## Selection from crystals that contain arsenic on the basis of maximum zone-centre phonon frequency without LO shift

We require a crystal, from 15 crystals that contain arsenic, whose maximum zone-centre phonon frequency without LO shift is 708.1 cm⁻¹ (tolerance 20.0 cm⁻¹). Each candidate is calculated in turn with tblite at the GFN1-xTB level.

For each candidate, the bulk modulus from previous calculations is tabulated below.

<table>
<tr><th>candidate</th><th>structure</th><th>bulk modulus (GPa)</th></tr>
<tr><td>Al7AsP6</td><td>R3m</td><td>68.81</td></tr>
<tr><td>Ga5InAs6</td><td>P3m1</td><td>58.74</td></tr>
<tr><td>Al2AsP</td><td>I-42d</td><td>68.80</td></tr>
<tr><td>In2AsP</td><td>I-42d</td><td>59.58</td></tr>
<tr><td>AlB5As2P4</td><td>Cm</td><td>133.81</td></tr>
<tr><td>B5SbAs2P2</td><td>R3m</td><td>150.66</td></tr>
<tr><td>Al2AsP</td><td>P2_13</td><td>66.84</td></tr>
<tr><td>Al3Ga3As5N</td><td>Pmm2</td><td>66.07</td></tr>
<tr><td>Ga5InAs3P3</td><td>P3m1</td><td>65.21</td></tr>
<tr><td>Al3AsP2</td><td>Imm2</td><td>69.40</td></tr>
<tr><td>Al6As5P</td><td>P3m1</td><td>68.43</td></tr>
<tr><td>In5As2P3</td><td>I-4m2</td><td>61.58</td></tr>
<tr><td>BAs</td><td>zinc blende</td><td>157.91</td></tr>
<tr><td>GaIn3AsN3</td><td>Amm2</td><td>72.89</td></tr>
<tr><td>B6AsP5</td><td>Cm</td><td>160.78</td></tr>
</table>

Earlier results for crystals that contain arsenic show that those with a higher bulk modulus mostly have a higher maximum zone-centre phonon frequency without LO shift. This guides the choice of candidates.

Starting with GaIn3AsN3, the maximum zone-centre phonon frequency without LO shift comes out at 448.0 cm⁻¹. The value falls short of the target. We therefore moved to AlB5As2P4, whose bulk modulus is higher at 133.81 GPa, and obtained 725.0 cm⁻¹. The result lies within tolerance of the target of 708.1 cm⁻¹, so the search closes with this crystal.